The aim is to find, among 10 crystals of space group P4_2/mmc, one with a band gap of 3.479 eV, within 0.100 eV. Candidates are calculated one at a time with PBEsol in GPAW 26.7.0. For the candidates, earlier calculations provide the formation energy listed here.

| candidate | formation energy (eV/atom) |
|---|---|
| LiCuS | -0.725 |
| MoH | 0.095 |
| PtS | -0.457 |
| GeH | 0.455 |
| LiZn | -0.147 |
| TiH | -0.439 |
| CsKSnCl6 | -1.574 |
| CsKInAgCl6 | -1.416 |
| BaSrZrSnO6 | -2.846 |
| CsKAgAuCl6 | -1.095 |

For crystals of space group P4_2/mmc, earlier results indicate that the band gap is mostly smaller where the formation energy is higher, which informs the choice of candidate. The first candidate is CsKSnCl6, with a band gap of 2.466 eV. Since the result is too low, BaSrZrSnO6 is chosen for its lower formation energy (-2.846 eV/atom). It gives 3.537 eV. This matches the target of 3.479 eV within the tolerance, and after two runs the crystal sought has been found.